The pressure at which GaInO3 (P6_3/mmc) reaches the wanted electronic permittivity

Our aim was to tune the pressure until the electronic permittivity of GaInO3 (P6_3/mmc) came within 0.010 of 4.445. All runs were done in VASP with PBEsol. Only the settings 0, 1.5, 3 and 6 GPa were possible for the runs.

The run at 0 GPa comes out at 4.548. The value from the first run, at the extreme setting, was too high. With only one direction left to go, we moved on to 3 GPa. This run gave 4.473.

The last step went the right way but not far enough, so we went on to 6 GPa. It gives 4.409. In the end no setting worked. The settings 3 GPa and 6 GPa are neighbours, and 4.445 falls between their results, yet both miss the tolerance. The nearest is 3 GPa, giving 4.473, and a linear interpolation puts the target at roughly 4.3 GPa.